Finding the biaxial strain in the (0001) plane at which MgGeN2 (P3m1) reaches the wanted in-plane stress

I wanted to find the biaxial strain in the (0001) plane at which MgGeN2 (P3m1) has an in-plane stress of -3.5 GPa (tolerance 0.3 GPa), so I ran CP2K with LDA at several settings. Runs are possible only at -1, -0.5, +0.5 and +1 %.

I started at +1 % and got 3.2 GPa. The last result was too high, and since more stretching needs more tensile stress, -0.5 % was the sensible next setting. That run gave -1.7 GPa. The last two runs, joined by a straight line, point to about -1.05 %. I went with -1 %, the closest I could do, which gave -3.4 GPa. Close enough to the target, so I stopped here.